### SrTe (rock salt): setting the band gap by adjusting the pressure

The aim was a band gap of 1.411 eV for SrTe (rock salt), within 0.007 eV, by adjusting the pressure. All runs were WC calculations in Elk. Bear in mind that the structures were relaxed with a different method, PBEsol, before these runs. I should mention that I'm limited to 0, 0.5, 1 and 2 GPa, and runs at any other setting aren't possible.

To begin with I did a run at 0 GPa and got 1.560 eV.

The first run used a setting at one end of the range, and its result was too high. That leaves only the settings on one side, so I tried 1 GPa next, which gave 1.486 eV.

Drawing a straight line through the last two results gives about 2.01 GPa for the target. The closest setting I could use was 2 GPa, and there the result was 1.414 eV.

That falls within the tolerance, so no further runs were needed.